### Selecting among crystals of four elements by formation energy

The task is to find, among 11 crystals of four elements, a crystal whose formation energy is -1.700 eV/atom within 0.070 eV/atom. Each candidate is calculated in turn with PBEsol, using VASP.

Earlier calculations give the mean nearest-neighbour distance of each candidate:

```
candidate	structure	mean nearest-neighbour distance (Å)
AlGaInAs3	Pm	2.48
CuAuICl	Pmm2	2.47
NbCo4Ir2W	Amm2	2.54
In3AgSe2N2	P-4m2	2.34
HfTaNbSi3	I4mm	2.56
TiCoCuO4	Imma	1.94
MgZnCdO3	Imm2	2.02
Ba3SrSn4O12	Im-3m	2.23
In5Sb3AsP	R3m	2.68
CoNi2Sn2S2	C2/m	2.30
Y3AlGaN5	Cm	2.14
```

For crystals of four elements, earlier results link mean nearest-neighbour distance and formation energy: where the mean nearest-neighbour distance is larger, the formation energy is mostly higher. This trend guides the choice.

1. The calculation for Y3AlGaN5, the first candidate, gives -1.284 eV/atom.
2. This is too high, so the next candidate has a smaller mean nearest-neighbour distance: MgZnCdO3, at 2.02 Å. It gives -1.717 eV/atom.

Its value matches the target of -1.700 eV/atom within the tolerance, so this is the crystal we were looking for.